Target: a density of 7.48 g/cm³ for Sn (I4_1/amd), within 0.03 g/cm³. Setting varied: pressure. Method: PBE+D3(BJ) in CP2K. Values are available at 0, 1.5, 3 and 4.5 GPa. Other settings have no entries.

First run: at 0 GPa, 7.10 g/cm³. So far the result is too low. We know that pressure raises the density. This points to 3 GPa, which gives 7.48 g/cm³. The result is within the tolerance, so no further run is needed.